## Solution: choosing the biaxial strain in the (001) plane that gives HfTi2N3 (I4/mmm) its wanted density

For HfTi2N3 (I4/mmm), find the biaxial strain in the (001) plane at which the density comes to 8.273 g/cm³ within 0.010 g/cm³. Each run is a calculation with PBE in Quantum ESPRESSO. Only the following settings are available: 0, +0.75, +1.5 and +2.25 %.

The first run, at 0 %, gives 8.377 g/cm³.

Known from physics: stretching a crystal usually lowers its density. With the current value too high, the search moves to +0.75 % and obtains 8.279 g/cm³. Since this lies within the tolerance of the target value, no further runs are needed.